Which of these 12 crystals of space group P3m1 reaches an elastic constant C11 of 75.6 GPa, within 10.0 GPa? We find out by running PET-OMAD-S in UPET on one candidate after another.

Earlier calculations give us the volume per atom of every candidate, listed below.

| candidate | volume per atom (Å³) |
|---|---|
| PdPtSbP | 18.1 |
| Si5GeC4 | 12.4 |
| CaGeBH | 12.9 |
| ScAl4GaN6 | 11.2 |
| Si3SnPbC3 | 15.7 |
| AlGa3SbAs3 | 24.2 |
| TiSi3C4 | 11.0 |
| Mg3ZnHg2Se6 | 26.4 |
| HfMoSi | 17.4 |
| Ca2Mg4Bi3Sb | 29.0 |
| Al2InP3 | 22.0 |
| HfTaVN3 | 10.1 |

Among crystals of space group P3m1, a larger volume per atom mostly goes with a lower elastic constant C11, according to earlier results. That helps us pick the next candidate. The first candidate, PdPtSbP, comes out at 149.5 GPa. The value is too high. Going to a larger volume per atom, the next candidate is Al2InP3 at 22.0 Å³, giving 131.4 GPa. Since the result is above the target, we pick AlGa3SbAs3, with a larger volume per atom of 24.2 Å³. Result: 104.3 GPa. Drawing a straight line through the two latest results, we expect the target near a volume per atom of 26.5 Å³. We take Mg3ZnHg2Se6 (26.4 Å³) and get 67.5 GPa. Close enough to 75.6 GPa. This crystal is the one we were after.